Search log for AlSb (zinc blende): which strain along [001] under uniaxial stress gives a volume per atom of 30.56 Å³, with a tolerance of 0.03 Å³? Each point is a PBE calculation in CP2K. Runs can be done at -1.5, 0, +1.5 and +3 % only.

Run 1, at -1.5 %, comes out at 30.23 Å³.
Because stretching a crystal usually gives it more volume, a value that is too low means stepping toward 0 %. Result: 30.41 Å³.
A straight line through the last two runs reaches the target near +1.2 %. The nearest available setting is +1.5 %, which gives 30.58 Å³.
That is within tolerance, so the search stops here.